Determination of the strain along [110] under uniaxial stress at which Cr2FeS4 (spinel) attains a specified mean nearest-neighbour distance

The strain along [110] under uniaxial stress at which the mean nearest-neighbour distance of Cr2FeS4 (spinel) reaches 2.2602 Å, within 0.0005 Å, is sought. It is determined by calculations with PBEsol in the unnamed plane-wave code. Runs are limited to the following settings: -1.2, 0, +1.2 and +2.4 %.

At 0 %, a value of 2.2573 Å is obtained. Because stretching a crystal usually moves its atoms apart, a value that is too low indicates on which side the search should continue. Accordingly, +2.4 % is tried next, and 2.2628 Å is obtained. On a straight line through the last two results the target lies near +1.3 %. This is approximated by +1.2 %, which gives 2.2600 Å. The tolerance is met, and no further runs are needed. In all, three runs were made.